Screening crystals of space group P3m1 for a chosen maximum atomic spin moment

The target is a maximum atomic spin moment of 4.7 μB, within 0.2 μB. The candidates are 10 crystals of space group P3m1. Each run uses PBE in CP2K 2026.2 on one candidate.

The table shows the density of states near the Fermi level for each candidate. These values were obtained in earlier calculations.

\begin{tabular}{lr}
\hline
candidate & DOS within 0.2 eV of the Fermi level (states/eV per atom) \\
\hline
Co2Ni2SiGe & 0.676 \\
Cu2BrN & 0.792 \\
LaTiBi2O6 & 0.418 \\
HfCr2CN2 & 0.472 \\
AlCoAg & 0.657 \\
Ti5TaC4 & 0.520 \\
MnZn2CdO4 & 0.100 \\
MnZnTeO & 0.083 \\
Al3CoNiIr & 0.406 \\
TaCrN2 & 0.473 \\
\hline
\end{tabular}

For crystals of space group P3m1, earlier results link density of states near the Fermi level and maximum atomic spin moment. A higher value of one mostly comes with a lower value of the other. The choice of candidates follows this.

The first candidate is Al3CoNiIr. Its maximum atomic spin moment comes out as 0.8 μB. This is below the target. The next crystal is MnZnTeO, whose density of states near the Fermi level of 0.083 states/eV per atom is lower. It gives 4.9 μB. This value is close enough to the target. No further crystal is checked.